## Setting the volume per atom of FeCoB (Cm) by varying the strain along [010] under uniaxial stress

Which strain along [010] under uniaxial stress gives FeCoB (Cm) a volume per atom of 8.583 Å³, allowing 0.006 Å³? The answer comes from calculations with PBEsol, run in VASP. Runs can only be done at -1.6, -0.8, 0, +0.8 and +1.6 %. Nothing in between is available.

Starting at 0 %, the calculation returns 8.531 Å³.
The value so far is too low. Since stretching a crystal usually gives it more volume, the next run moves to +1.6 %, which gives 8.586 Å³.
That is close enough to the target of 8.583 Å³, so the search stops here after two runs.
Interpolation puts the setting for exactly 8.583 Å³ at roughly +1.513 %.